A phonon-limited electron mobility at 300 K in the strained plane of 824.3 cm²/(V s), within 2.0 cm²/(V s), is targeted for ZnSe (zinc blende) by varying the biaxial strain in the (001) plane. All runs were made in Quantum ESPRESSO with PBEsol. The mobility also draws on other calculations: HSE06 bands from VASP, and GGA electron–phonon couplings from Quantum ESPRESSO. The available settings are limited to -2.4, -1.6, -0.8 and 0 %.

The first run, at −2.4 %, gives 834.0 cm²/(V s). −0.8 % was taken next, giving 804.6 cm²/(V s). This follows because the first run, made at an extreme setting, was too high, so only settings on one side were left. A straight line through the last two runs reaches the target at about −1.87 %. The nearest available setting is −1.6 %, which gives 823.7 cm²/(V s). With this, the tolerance is satisfied and the search was stopped.